At which strain along [010] under uniaxial stress does the volume per atom of ZrSn3S8 (C2/m) come to 23.423 Å³, within 0.007 Å³? Calculations with optB88-vdW, run in CP2K, are used to find out. Calculations are available only at -0.5, 0, +0.5 and +1 %.

Starting at 0 %, the result is 23.476 Å³. At this stage the result is too high. It is known that stretching a crystal usually gives it more volume, so the search moved to -0.5 %, which gave 23.427 Å³. The result is within the tolerance, and no further runs are needed.